Search over biaxial strain in the (10-10) plane for InAs (wurtzite). Target density: 5.248 g/cm³ within 0.007 g/cm³. Each run is a MACE-MPA-0 calculation in MACE. Calculations can be done for -0.8, 0, +0.8 and +1.6 % and for no other settings.

The first run is at 0 %. It gives 5.298 g/cm³. Current value: too high. Since stretching a crystal usually lowers its density, the search moves toward +1.6 %. The run at +1.6 % gives 5.203 g/cm³. The last two points on a straight line give about +0.84 % for the target. The run goes to +0.8 %, the nearest option, and gives 5.250 g/cm³. The target was 5.248 g/cm³. This result is within the tolerance. No further runs are needed.